Among 16 crystals that contain mercury, the one with a volume per atom of 28.555 Å³, within 0.700 Å³, was sought. The volume per atom was calculated for one candidate at a time at the LDA level with SIESTA 5.4.2.

The following table gives the known mean atomic mass for each candidate.

```json
[
  {"candidate": "ZnHgSe2 (R3m)", "mean atomic mass (u)": 105.98},
  {"candidate": "HgPb3Te3Se (Amm2)", "mean atomic mass (u)": 160.50},
  {"candidate": "HgSnPb2Te3Se (Pm)", "mean atomic mass (u)": 149.43},
  {"candidate": "Al2HgS4 (spinel)", "mean atomic mass (u)": 54.68},
  {"candidate": "HgAs2O6 (P-31m)", "mean atomic mass (u)": 49.60},
  {"candidate": "HgCdSe2 (R3m)", "mean atomic mass (u)": 117.74},
  {"candidate": "HgSe (zinc blende)", "mean atomic mass (u)": 139.78},
  {"candidate": "Cd3Hg2S5 (I-4m2)", "mean atomic mass (u)": 89.87},
  {"candidate": "Hg5Te4Se (Imm2)", "mean atomic mass (u)": 159.23},
  {"candidate": "HgPbSeS (P3m1)", "mean atomic mass (u)": 129.71},
  {"candidate": "HgTe (P6_422)", "mean atomic mass (u)": 164.09},
  {"candidate": "Mg2In2HgPb (Pm)", "mean atomic mass (u)": 114.34},
  {"candidate": "HgSe (rock salt)", "mean atomic mass (u)": 139.78},
  {"candidate": "Cd2HgF6 (P-3m1)", "mean atomic mass (u)": 59.93},
  {"candidate": "CdHgTeSe (Pmm2)", "mean atomic mass (u)": 129.89},
  {"candidate": "Zn3CdHgS5 (R3m)", "mean atomic mass (u)": 66.94}
]
```

Among crystals that contain mercury, a higher mean atomic mass has been found in earlier results to go mostly with a larger volume per atom, and the selection was guided accordingly. The calculation for CdHgTeSe, chosen as the first candidate, yielded 31.041 Å³. As the value was too high, Mg2In2HgPb was taken next because of its lower mean atomic mass of 114.34 u. A value of 23.011 Å³ was obtained. A straight line through the last two results put the target at a mean atomic mass of about 125.08 u. Of the candidates left, HgPbSeS came nearest, at 129.71 u, and gave 31.421 Å³. Fitting a straight line to the last two results pointed to a mean atomic mass of about 124.47 u. Next was HgCdSe2, with 117.74 u, the nearest available. Result: 27.908 Å³. Agreement within the tolerance was thereby obtained, and the search among the crystals was ended after four runs.